# Search among crystals with the antifluorite structure for a prescribed elastic constant C12

Among 8 crystals with the antifluorite structure, a crystal with an elastic constant C12 of 91.0 GPa, within 2.0 GPa, was sought. The elastic constant C12 was calculated for one candidate at a time with PBEsol in CP2K 2026.2. Values of the formation energy from earlier calculations are collected below for all candidates.

| candidate | formation energy (eV/atom) |
|---|---|
| Co2P | -0.5492 |
| Al2Au | -0.5070 |
| Al2Ni | -0.4241 |
| In2Pt | -0.4522 |
| Al2Pt | -0.8688 |
| Ga2Pt | -0.5645 |
| Al2Cu | -0.1987 |
| Zn2Pt | -0.2670 |

For crystals with the antifluorite structure, earlier results indicate that the elastic constant C12 tends to be lower when the formation energy is higher. This was used to select the next candidate. First, Al2Ni was calculated. The result is 79.3 GPa. Since the value falls short of the target, Al2Au was taken next because of its lower formation energy of -0.5070 eV/atom. The result is 94.3 GPa. Connecting the last two results by a straight line gives a formation energy of about -0.4888 eV/atom for the target. The next candidate, In2Pt (-0.4522 eV/atom), gives 90.0 GPa. With this result within the tolerance, the search is complete. It required three runs.